### Selecting from crystals of space group I-42d by minimum optical phonon frequency

This entry identifies which of 8 crystals of space group I-42d has a minimum optical phonon frequency of 47.3 cm⁻¹, within 2.0 cm⁻¹. It calculates the minimum optical phonon frequency for one candidate at a time with PET-OMat-S in UPET 0.3.1.

Earlier calculations give the bulk modulus of each candidate, as the following table lists.

```
candidate  bulk modulus (GPa)
LiGaS2                  43.97
ZnSiAs2                 66.81
MgZnSe2                 49.97
ZnSnAs2                 50.79
Si2PbN4                173.46
GeSe2                   13.97
Tl2GeTe                 28.23
ZnGeAs2                 57.28
```

Earlier results for crystals of space group I-42d show that those with a higher bulk modulus mostly have a higher minimum optical phonon frequency. This guides the choice of candidates.

ZnSiAs2 comes first and gives 80.3 cm⁻¹. Since the value lies above the target, the search picks GeSe2, whose bulk modulus of 13.97 GPa is lower. It gives 46.3 cm⁻¹. This crystal meets the target of 47.3 cm⁻¹, so no further candidate follows.